# Screening crystals that contain copper by Fermi velocity

Among 8 crystals that contain copper, one with a Fermi velocity of 1.329 ×10⁵ m/s is sought, within 0.200 ×10⁵ m/s. The Fermi velocity comes from PBE+U runs in GPAW, one candidate after the other. Atomic positions and cells were first relaxed with PBE. The table lists the known mean atomic mass for each candidate.

| candidate | mean atomic mass (u) |
|---|---|
| CaCuSO (Pmmm) | 38 |
| MgCuO2 (R-3m) | 30 |
| ZnCuO2 (P-6m2) | 40 |
| CuScO2 (P4/mmm) | 35 |
| CuO (P4_2/mmc) | 40 |
| MgCuO2 (P-6m2) | 30 |
| InCuO2 (P4mm) | 53 |
| AlCuO2 (P3m1) | 31 |

In earlier results for crystals that contain copper, mean atomic mass and Fermi velocity mostly rise together. A candidate with a higher mean atomic mass is therefore expected to have a higher Fermi velocity.

CuScO2 comes first. Its Fermi velocity is 5.002 ×10⁵ m/s. Above the target. MgCuO2 (R-3m) has a lower mean atomic mass, 30 u, and gives 1.431 ×10⁵ m/s. That matches 1.329 ×10⁵ m/s within the tolerance. The search stops after two runs.